The strain along [010] under uniaxial stress required for the volume per atom of Ga3InN4 (Pm) to reach 12.776 Å³, within a tolerance of 0.010 Å³, is located by a series of PBE runs in VASP. Calculations were restricted to -2, -1, 0, +1 and +2 %.

A value of 12.644 Å³ results from the initial calculation at −2 %. Because stretching a crystal usually gives it more volume and the current value was too low, 0 % was chosen for the next run, giving 12.780 Å³. With 12.780 Å³ at 0 %, the target is reached. In total, two runs were required.